## Picking a candidate from crystals that contain tin by formation energy

This memo tracks a search through 12 crystals that contain tin for a formation energy of −2.1537 eV/atom, within 0.0900 eV/atom. Each candidate is run separately with SevenNet-0 in SevenNet 0.13.0.

The mean nearest-neighbour distance for each candidate is already known from earlier calculations:

<table>
<tr><th>candidate</th><th>structure</th><th>mean nearest-neighbour distance (Å)</th></tr>
<tr><td>Si2GeSnO8</td><td>Amm2</td><td>1.84</td></tr>
<tr><td>Ge5Sn</td><td>C2/m</td><td>2.53</td></tr>
<tr><td>In2Ag3Au3Sn</td><td>P3m1</td><td>2.79</td></tr>
<tr><td>Si3SnO8</td><td>P2/m</td><td>1.83</td></tr>
<tr><td>TiSiSn2O8</td><td>Cmm2</td><td>1.90</td></tr>
<tr><td>FePdSn2Pb2</td><td>C2</td><td>2.85</td></tr>
<tr><td>GeSnSb4Te8</td><td>Cm</td><td>2.87</td></tr>
<tr><td>SnPb2Te2Se</td><td>Imm2</td><td>3.06</td></tr>
<tr><td>LaTiRuSnO6</td><td>F-43m</td><td>2.13</td></tr>
<tr><td>Sr2RuSnO6</td><td>P4/mbm</td><td>2.15</td></tr>
<tr><td>NbSnPb2O6</td><td>Pmm2</td><td>2.06</td></tr>
<tr><td>GeSnO4</td><td>P-42_1m</td><td>1.95</td></tr>
</table>

Earlier results for crystals that contain tin show that a larger mean nearest-neighbour distance mostly goes with a higher formation energy. We use that to guide the choice.

Our first run is on GeSnSb4Te8, which gives −0.0930 eV/atom. Above target, so on to TiSiSn2O8, where the mean nearest-neighbour distance is smaller (1.90 Å). It gives −2.2045 eV/atom. The search is done, since this crystal is the match. Total: two runs.